**Target ionisation energy: a search through films with (001) faces that contain silicon**

The question is which of 10 films with (001) faces that contain silicon has an ionisation energy of 4.55 eV, within 0.10 eV. The ionisation energy is calculated with r2SCAN in the unnamed plane-wave code, one candidate at a time.

Input data: the band gap of each candidate, from earlier calculations.

```
candidate,crystal structure,film,band gap (eV)
Si3Ge2(001),C2/m,"10.7 Å, H-capped",1.48
ZrSiO4(001),I4_1/a,13.1 Å,4.56
KAgSiO3(001),C2/c,10.0 Å,2.53
Si(001),Cmcm,"19.0 Å, H-capped",0.74
SiGe(001),C2/c,"4.8 Å, H-capped",2.15
MgSiO3(001),C2/m,11.1 Å,3.40
SiO2(001),rutile,12.1 Å,3.37
Sr3SiO(001),Pnma,14.1 Å,0.26
SiGeO4(001),P2_1/c,9.4 Å,3.51
AlSiP3(001),Pnma,6.1 Å,1.42
```

For films with (001) faces that contain silicon, earlier results link the band gap to the ionisation energy. A larger band gap mostly means a higher ionisation energy. Candidates are chosen accordingly. The search starts with SiO2(001). The calculated ionisation energy is 6.95 eV. The last result is too high. A crystal with a smaller band gap is next. This is Si3Ge2(001), with a band gap of 1.48 eV. It gives 5.01 eV. Linear estimate: band gap of about 1.03 eV. Nearest remaining candidate: Si(001), at 0.74 eV. Result: 4.49 eV. Its value meets the target of 4.55 eV within the tolerance. The search stops with this crystal.